## Matching a target band gap within a set of crystals of space group Cm that contain nitrogen

The task is to identify, among 13 crystals of space group Cm that contain nitrogen, a crystal whose band gap equals 4.0 eV within 0.1 eV. Calculations are performed with PBEsol in GPAW for one candidate at a time.

For every candidate the mean atomic mass is known in advance, and it is given in the table below.

```
candidate,mean atomic mass (u)
CdGe2SnN4,54
AlIn5As2N4,67
SiGe3Sn2N8,43
AlIn2Sb2N,86
LuScC3N6,31
Al3B3SbN5,25
AlGaB2N4,22
AlInB3N5,24
Al5InAs2N4,38
SiGeSnN4,39
Ti2CN,30
Al2AsN,36
Zr3Hf5N8,80
```

Among crystals of space group Cm that contain nitrogen, a higher mean atomic mass has in earlier results mostly gone together with a smaller band gap. The search uses this to decide which candidate to try.

We begin with Al3B3SbN5, and the calculation gives 0.0 eV. Since the result lies below the target, we turn to a crystal with a lower mean atomic mass, namely AlGaB2N4 at 22 u. It gives 4.0 eV. The crystal therefore matches the target within the tolerance and is the one the search was looking for.